### Finding a crystal with a given ionisation energy among films with (110) faces

The task is to find, among 13 films with (110) faces, one with an ionisation energy of 5.178 eV to within 0.050 eV. I run LDA in GPAW for one candidate after another. I took the structures from an earlier relaxation with PBE. I list below the known band gap of the candidates, as obtained in earlier calculations.

```
candidate,crystal structure,film,band gap (eV)
Ga2SbP(110),Pmn2_1,10.7 Å,0.86
GaSb(110),–,"9 Å, Sb at the surface",0.45
GaAs(110),–,"10 Å, As at the surface",0.79
SrCa2F6(110),–,"10 Å, F at the surface",6.36
HgTe(110),–,"7 Å, Te at the surface",0.68
ZnGeP2(110),I-42d,7.8 Å,0.64
SiC(110),zinc blende,"18.6 Å, H-capped",1.55
Sn(110),diamond,"9.4 Å, H-capped",0.21
CdTe(110),zinc blende,7.0 Å,1.31
Al3As2P(110),–,"12 Å, P at the surface",0.99
Pb2SeS(110),P4mm,18.4 Å,0.87
SiGe(110),zinc blende,"9.9 Å, H-capped",1.12
AlN(110),zinc blende,9.3 Å,2.59
```

The choice follows what earlier results show for films with (110) faces, namely that the ionisation energy tends to rise with the band gap.

1. My first run is for AlN(110), and the result is 5.955 eV.
2. The result is above the target. Next is SiGe(110), with a smaller band gap of 1.12 eV, which gives 4.538 eV.
3. Linear estimate from the last two runs: a band gap of about 1.78 eV. Of those left, SiC(110) (1.55 eV) is nearest and gives 5.205 eV.

With this crystal the search is complete after three runs.